We seek the strain along [0001] under uniaxial stress at which CoPtO2 (R-3m) has a Fermi velocity of 5.2 ×10⁵ m/s, to within 0.1 ×10⁵ m/s. The Fermi velocity is calculated with LDA using FLEUR. Structural relaxation was carried out separately, with PBEsol, prior to these calculations. Consider only 0, +0.75, +1.5 and +2.25 %, since runs at any other setting are not possible here.

We begin at 0 % and obtain 6.1 ×10⁵ m/s. At the outermost setting the value is too high. The remaining candidates all lie on one side, and the next is +0.75 %. This run gives 5.8 ×10⁵ m/s.

A linear estimate based on the last two runs gives about +2.25 %. At +2.25 %, the nearest available setting, the result is 5.2 ×10⁵ m/s. The tolerance is satisfied, and the search is complete.